Which of 8 lead-doped crystals has a substitution energy of 2.605 eV, within 0.100 eV? This was determined by calculating the substitution energy of one candidate at a time in the unnamed plane-wave code with r2SCAN.

Values of change in volume per atom known from earlier calculations are listed below for each candidate:

| candidate | crystal structure | defect | change in volume (%) |
|---|---|---|---|
| Cs3Sb2Br9 | P-3m1 | Pb-doped, cell of 28 atoms | 0.12 |
| MgGaInO4 | R3m | Pb-doped, cell of 28 atoms | 2.35 |
| NaLiAg2Cl4 | Pmm2 | Pb-doped, cell of 32 atoms | 4.21 |
| Sc3InN | Pm-3m | Pb-doped, cell of 35 atoms | 0.12 |
| Ga2InAs2P | P3m1 | Pb-doped, cell of 24 atoms | 2.09 |
| AlGaIn2Sb4 | P3m1 | Pb-doped, −2.4% biaxial strain in the (0001) plane, cell of 32 atoms | 0.99 |
| In5As3P2 | Imm2 | Pb-doped, cell of 30 atoms | 1.67 |
| Ga4InCu3O8 | Pmm2 | Pb-doped, cell of 32 atoms | 5.50 |

For lead-doped crystals, earlier results show that a larger change in volume per atom mostly goes with a higher substitution energy. This was used to guide the choice.

1. The first candidate is Pb-doped AlGaIn2Sb4, for which a substitution energy of 1.174 eV is obtained.
2. The value is too low. A candidate with a larger change in volume per atom, Pb-doped MgGaInO4 at 2.35 %, was calculated next and yields 2.740 eV.
3. The linear estimate based on the last two points gives a change in volume per atom of about 2.23 %. Among the candidates not yet calculated, Pb-doped Ga2InAs2P is closest at 2.09 %. It gives 1.643 eV.

The search is concluded without a match. Based on the results so far and the selection rule used, the sought crystal should have a change in volume per atom between 2.09 % and 2.35 %, but none of the untried candidates falls in that range. The closest result, 2.740 eV, was obtained for Pb-doped MgGaInO4.